### Matching a desired transverse speed of sound within a set of crystals that contain aluminium

Among 9 crystals that contain aluminium, one with a transverse speed of sound of 2.6 km/s (tolerance 0.1 km/s) is sought. Candidates are calculated one after the other with PET-OMat-S in UPET.

To guide the choice, the table below gives the known mean atomic mass of every candidate.

```
candidate	structure	mean atomic mass (u)
Al5Ga3In2Sb10	Pm	89.57
Al2In7Ni6	R3	80.66
Al4CoNi3	Im-3m	42.87
Al8SbAs7	Pmm2	53.88
AlAgPtRh	Pmmm	108.21
AlGaB2N4	Pm	21.79
TiAlAg	P6_3/mmc	60.91
ZnAl2SnN4	Pm	36.76
AlGaCo2	Heusler	53.64
```

For crystals that contain aluminium, previous results indicate that the transverse speed of sound is mostly lower where the mean atomic mass is higher. This trend is used to choose candidates. A first calculation, for AlAgPtRh, yields 2.0 km/s. That is below the target, so we choose Al5Ga3In2Sb10, whose mean atomic mass of 89.57 u is lower. It gives 2.3 km/s. Following a straight line through the last two results, the target should lie near a mean atomic mass of 70.93 u. The closest remaining candidate, Al2In7Ni6 at 80.66 u, gives 2.5 km/s. Since this is within the tolerance of the target, no further crystals need to be examined.